This work finds, by PBEsol calculations with SIESTA, the share of In replaced by Al for which the shear modulus of InP (zinc blende) equals 34.7 GPa to within 0.7 GPa. We considered exclusively the values 0, 25, 50, 75 and 100 %.

Initially, at 75 %, the value is 41.3 GPa. This is too high, and one run does not indicate the direction, so a second run at 25 % follows. It gives 34.7 GPa. This value is within the tolerance, and the search stops here after two runs.